### Locating a target value of longitudinal speed of sound among crystals that contain oxygen

Which of 14 crystals that contain oxygen has a longitudinal speed of sound of 7.6 km/s within 0.2 km/s? To answer this, candidates were calculated one after another using SevenNet-0 as implemented in SevenNet 0.13.0. The following table lists, for each candidate, the volume per atom established in earlier calculations.

```
candidate	structure	volume per atom (Å³)
SnSiO4	I-4	19.010
LuSc2AlO6	P-6m2	12.132
YScTa2O8	P2	12.615
Y2Si3As4O3	P-42_1m	20.622
TiSiO4	Cmmm	9.324
ScAlIn2O6	R3	11.627
YAlO3	R32	11.699
Na3Li2ReO6	C2	11.214
Ba3SiO	Pm-3m	32.572
Ta2SO4	C2/m	21.293
ZrHfC2O8	I-4m2	9.710
MgZnSi2O6	I222	14.413
Hf2CO	P-3m1	12.286
KZr2AlO6	Amm2	19.023
```

Earlier results for crystals that contain oxygen show that those with a larger volume per atom mostly have a lower longitudinal speed of sound, and this trend was used to guide the choice of candidates.

The first calculation, for Ta2SO4, yields a longitudinal speed of sound of 5.7 km/s. Being below the target, this result points to a smaller volume per atom. MgZnSi2O6, with 14.413 Å³, was therefore calculated next and gives 7.6 km/s. This crystal meets the requirement, and no further candidates were examined.